# Ga4Sb3As (R3m): determination of the biaxial strain in the (0001) plane that yields a specified volume per atom

The target is a volume per atom of 27.84 Å³ ± 0.09 Å³ for Ga4Sb3As (R3m). The biaxial strain in the (0001) plane is varied, and each setting is evaluated with MACE-MPA-0+D3(BJ) in MACE 0.3.16. Only the settings 0, +1.5, +3 and +4.5 % can be used for the runs.

The search was started at +4.5 %, where a value of 29.06 Å³ was obtained.

Because stretching a crystal usually gives it more volume, a result that is too high indicates on which side the next setting lies. +3 % was therefore run, giving 28.45 Å³.

A linear estimate from the last two results places the target near +1.5 %. The closest available setting is +1.5 %, which gave 27.84 Å³.

This lies within the tolerance, and the search was completed.